Searching crystals that contain lead for a chosen effective electron mass

The task is to find which of 15 crystals that contain lead has an effective electron mass of 0.684 mₑ, within 0.030 mₑ. The effective electron mass is calculated for one candidate at a time with LDA in GPAW. The geometries used here come from an earlier relaxation with PBEsol.

The following table gives the minimum direct gap for each candidate, as obtained in earlier calculations.

```
candidate  structure  minimum direct gap (eV)
ZrSnPb2O6       P4mm                    2.450
HfSnPb2O6       I4mm                    2.614
MgAl4PbO8      F-43m                    2.854
SiGePb2O8         P3                    1.330
PbSb2O6        P-31m                    2.278
BaZr2PbO6         Cm                    3.724
PbF2            Pnma                    4.366
Sr2TiPbO6       P4mm                    1.428
BaSn2PbO6       I4mm                    0.941
Pb2SeS         P-3m1                    1.018
ZnPbSeS         P3m1                    1.105
GePbSeS       Pmc2_1                    0.875
BaZr2PbO6       Pmm2                    3.514
MgPbS2          Pmmn                    1.442
WMoPb2O8         I-4                    2.767
```

The search is guided by a trend seen in earlier results for crystals that contain lead. Those with a larger minimum direct gap mostly also have a larger effective electron mass. For the first candidate, SiGePb2O8, the calculation gives 0.613 mₑ. Too low, so we choose a larger minimum direct gap. The next candidate is MgPbS2 (1.442 eV), which gives 0.264 mₑ. Here the rule of thumb fails: the result for MgPbS2 lies further from the target. The minimum direct gap is only part of the picture, and the search continues. Since the value is too low, we pick ZrSnPb2O6, whose minimum direct gap is larger at 2.450 eV. The calculation gives 0.341 mₑ. The target lies above this result, so the search continues with BaZr2PbO6 (Pmm2), which has a larger minimum direct gap of 3.514 eV. It yields 0.668 mₑ. This is the crystal the search was looking for.